The aim is to identify, among 10 crystals of space group I4/mmm that contain molybdenum, a crystal whose density of states near the Fermi level is 0.48 states/eV per atom within 0.02 states/eV per atom. Calculations with PBE in CP2K 2026.2 are performed on one candidate at a time. Prior to these calculations, the structures were relaxed with PBEsol.

For all candidates, the mean atomic mass is available beforehand and appears in the table that follows.

```
candidate  mean atomic mass (u)
Ta2Mo                     152.6
W2Mo                      154.5
Sr2MoO4                    47.9
MoN                        55.0
NbMo2N3                    54.5
ZrMo2Si2                   67.9
WMo2                      125.2
Ti2MoN3                    39.0
ScGa4Mo2                   73.7
Nb2Mo                      93.9
```

Among crystals of space group I4/mmm that contain molybdenum, previous calculations indicate that a higher mean atomic mass generally accompanies a higher density of states near the Fermi level. The search is directed accordingly.

Starting with W2Mo, the calculated density of states near the Fermi level amounts to 0.52 states/eV per atom. Since the value exceeds the target, the search turns to a crystal with a lower mean atomic mass, namely WMo2 (125.2 u). The result is 0.56 states/eV per atom. The result for WMo2 moved away from the target, contrary to the rule of thumb, which shows that the mean atomic mass does not determine the outcome alone. The search continues nonetheless. As the result is too high, Nb2Mo is chosen next, its mean atomic mass of 93.9 u being lower. It produces 0.77 states/eV per atom. Against the expectation from the rule of thumb, Nb2Mo gives a value further from the target. The mean atomic mass is therefore not the sole factor, and the search proceeds. As the result is too high, Ti2MoN3 is chosen next, its mean atomic mass of 39.0 u being lower. It produces 0.50 states/eV per atom. With this value the search is complete, as this crystal meets the requirement.